# Selection of a crystal from crystals that contain gallium by its mean nearest-neighbour distance

Among 11 crystals that contain gallium, we look for a mean nearest-neighbour distance of 2.666 Å, within 0.030 Å, by computing one candidate at a time with PBE+D3 in GPAW. We list the known mean atomic mass of the candidates below.

| candidate | structure | mean atomic mass (u) |
|---|---|---|
| Ga2Au | antifluorite | 112 |
| AlGaIn2S6 | R3 | 52 |
| SrAl3Ga | Cmme | 48 |
| Ga2AsP | P2/m | 61 |
| Ga2In2SbP3 | Cmm2 | 73 |
| GaAs | NiAs type | 72 |
| AlGaIn2As4 | Pmm2 | 78 |
| Li3Al2GaO6 | C2/m | 20 |
| Ga4PN3 | P3m1 | 44 |
| Ga3As2P | Imm2 | 65 |
| GaInAs2 | P-4m2 | 84 |

We select candidates using earlier results for crystals that contain gallium, in which a higher mean atomic mass mostly accompanies a larger mean nearest-neighbour distance.

The first candidate is Ga3As2P, whose mean nearest-neighbour distance comes out at 2.420 Å. Since the result is too low, the next candidate has a higher mean atomic mass. GaInAs2 (84 u) gives 2.537 Å. A linear estimate from the last two results places the target near a mean atomic mass of 105 u. The nearest remaining candidate, Ga2Au with 112 u, yields 2.649 Å. This crystal fulfils the criterion, which concludes the search.